Question: at which share of Hf replaced by Zr does the density of HfRe2 (P6_3/mmc) reach 16.37 g/cm³, within 0.20 g/cm³? We answer this with PET-MAD-S 1.6 calculations in UPET. Runs can be done at 0, 25, 50, 75 and 100 % and nowhere else. Any answer has to come from one of these settings.

The search begins at 100 %, with a result of 14.65 g/cm³. Run one sat at the edge of the available settings. The value it gave was too low. So the search can only move one way from here. Next up is 75 %, which gives 15.46 g/cm³. A straight line through the last two runs reaches the target at about 47 %. The nearest available setting is 50 %, which gives 16.28 g/cm³. This value is close enough to the target of 16.37 g/cm³. The search took three runs.